Calculations with PBEsol in VASP are used to identify which of 9 crystals that contain cadmium has a transverse speed of sound of 2.2 km/s, within 0.1 km/s. The candidates are treated one at a time.

Earlier calculations provide the mean nearest-neighbour distance for each candidate, as given in the following table.

```
candidate           mean nearest-neighbour distance (Å)
MgCd3Te2Se2 (P3m1)                                 2.69
ZnCd3Te4 (P-4m2)                                   2.75
Cd4TeSeS2 (I-4)                                    2.58
InCd2CuSe4 (I-42m)                                 2.49
LiLaCdP2 (Pmmm)                                    2.62
Cd4TeS3 (P-43m)                                    2.58
ZnCd3S4 (P-43m)                                    2.41
Zn2Cd2Se3S (Pm)                                    2.44
GaInCdS4 (P222)                                    2.35
```

The choice is guided by earlier results for crystals that contain cadmium, in which those with a larger mean nearest-neighbour distance mostly have a lower transverse speed of sound.

The first candidate is Zn2Cd2Se3S, whose transverse speed of sound comes out as 2.0 km/s.

The result lies below the target. Moving to a smaller mean nearest-neighbour distance, the next candidate is GaInCdS4, at 2.35 Å, and it gives 2.2 km/s.

This crystal is the one looked for, and no further candidates need to be examined.